### Setting biaxial strain in the (100) plane so that HfTiN (Cmmm) has the wanted volume per atom

This search concerns HfTiN (Cmmm): which biaxial strain in the (100) plane gives a volume per atom of 13.331 Å³, within 0.040 Å³? Each run is a PBEsol calculation in GPAW 26.7.0. Only the settings -3, -2, -1 and 0 % are available, so the search is limited to these values.

The search opens with a run at 0 %, which gives 13.604 Å³. Because stretching a crystal usually gives it more volume and the current value is too high, the next setting to try is -1 %. This yields 13.409 Å³. The step helped but was too small. A run further along, at -3 %, gives 13.021 Å³. Between -3 % and -1 % the value crosses the target, so we place the next run at -2 %. The result is 13.215 Å³. No setting meets the tolerance. The target 13.331 Å³ falls between -2 % and -1 %, two neighbouring settings, and the closer of the two is -1 % at 13.409 Å³. Interpolating linearly between them gives about -1.4 %.

For reference, here are all the runs from this search, in the order they were carried out:

| strain (%) | volume per atom (Å³) |
|---|---|
| 0 | 13.604 |
| -1 | 13.409 |
| -3 | 13.021 |
| -2 | 13.215 |